At which share of Zn replaced by Mg does the band gap of Zn5CdO6 (R3) reach 2.545 eV, within 0.100 eV? Calculations with r2SCAN in VASP answer this question. With PBEsol, the crystal structures had been relaxed prior to the calculations reported here. Runs are restricted to 0, 20, 60, 80 and 100 %, and no intermediate settings can be computed.

The first run, at 60 %, gives 2.154 eV. Too low so far. A single run cannot show the direction, so the next run is at 80 %, which gives 2.535 eV. With this, the search is complete after two runs.